Crystals of three elements with a given minimum direct gap

The search seeks, among 10 crystals of three elements, one with a minimum direct gap of 1.8 eV to within 0.1 eV, calculating each candidate in turn with TASK in GPAW 26.7.0. The crystal structures were relaxed beforehand with PBEsol. Known values of mean atomic mass for the candidates are as follows.

| candidate | structure | mean atomic mass (u) |
|---|---|---|
| CdHgS2 | P3m1 | 94.3 |
| LiZnP | half-Heusler | 34.4 |
| Ga2SbAs | P3m1 | 84.0 |
| ZnPbS2 | Cm | 84.2 |
| ZnBeSe2 | P3m1 | 58.1 |
| ZnCd3Se4 | P-43m | 89.8 |
| GaAlN2 | P-4m2 | 31.2 |
| SrMg2Bi2 | P-3m1 | 110.8 |
| KZnSb | P6_3/mmc | 75.4 |
| SrZrO3 | cubic perovskite | 45.4 |

Candidates are selected according to a trend among crystals of three elements: earlier results show that a higher mean atomic mass mostly goes with a smaller minimum direct gap.

1. The first candidate, Ga2SbAs, gives a minimum direct gap of 0.2 eV.
2. Too low, so the search turns to a lower mean atomic mass, choosing ZnBeSe2 (58.1 u), which gives 3.9 eV.
3. A straight line through the last two results puts the target at a mean atomic mass of about 72.8 u. Of those left, KZnSb comes nearest (75.4 u) and gives 1.6 eV.

No untried candidate has a mean atomic mass between 58.1 u and 75.4 u, the interval in which the sought crystal is expected to lie according to the results so far and the rule guiding the search. The search therefore closed with KZnSb as the closest case, at 1.6 eV.